For Al2B4PN5 (Cm), the pressure is sought at which the volume per atom comes to 11.25 Å³, with a tolerance of 0.02 Å³. Each run uses LDA as implemented in SIESTA 5.4.2. The available runs are restricted to the settings 0, 0.5, 1 and 1.5 GPa.

A first calculation at 0 GPa gives 11.52 Å³.

The last value was too high. Because pressure lowers the volume per atom, the search continued at 1 GPa, where the value is 11.26 Å³. This lies within the tolerance, and the search is complete after two runs.